## Finding the pressure at which In5Bi3 (I4/mcm) reaches a chosen density

Calculations with PBE in CP2K 2026.2 are used to find out which pressure brings the density of In5Bi3 (I4/mcm) to 8.677 g/cm³, to within 0.040 g/cm³. Only a fixed set of settings is available for the runs, namely 0, 1, 2 and 4 GPa.

The search starts at 0 GPa, where the result is 8.236 g/cm³.

Because pressure raises the density, and the value at this point is too low, it makes sense to move to 1 GPa. This run gave 8.464 g/cm³.

Following a straight line through the last two points, the target should be reached at about 1.9 GPa. At 2 GPa, the closest setting available, the result is 8.661 g/cm³.

The result is within the tolerance, so the search is complete after three runs.